Finding a crystal with a given band gap among crystals of space group R3m that contain oxygen

The search runs over 11 crystals of space group R3m that contain oxygen. The target band gap is 1.885 eV, within 0.100 eV. One candidate at a time gets an LDA calculation in CP2K.

From earlier calculations, we already know the formation energy of each candidate. Here they are.

| candidate | formation energy (eV/atom) |
|---|---|
| AlInO3 | -2.14 |
| ScAlSb2O6 | -2.42 |
| MgZn3O4 | -1.91 |
| YInCdO4 | -2.21 |
| Cs2CdSeSO6 | -1.58 |
| AlSbO3 | -2.29 |
| ScInCdO4 | -2.30 |
| MgCd2HgO4 | -1.27 |
| InPO3 | -1.77 |
| MgAlGa3CdO8 | -2.33 |
| MgZnCd2O4 | -1.59 |

Earlier results give us a hint for crystals of space group R3m that contain oxygen. Those with a higher formation energy mostly have a smaller band gap. We let this guide the choice.

The first candidate is ScAlSb2O6. Its band gap comes out at 2.801 eV. Above target. We go to YInCdO4, with its higher formation energy of -2.21 eV/atom, and get 1.015 eV. A linear estimate from the last two points says the formation energy should be about -2.31 eV/atom. The closest remaining candidate is ScInCdO4, with -2.30 eV/atom. Its result is 1.252 eV. Below target. We go to MgAlGa3CdO8, with its lower formation energy of -2.33 eV/atom, and get 2.575 eV. Here is where the search ends. The results so far, together with the rule we searched by, put the wanted crystal at a formation energy between -2.33 eV/atom and -2.30 eV/atom. None of the untried candidates falls in that window. The closest we got was ScInCdO4, at 1.252 eV. That took four runs in total.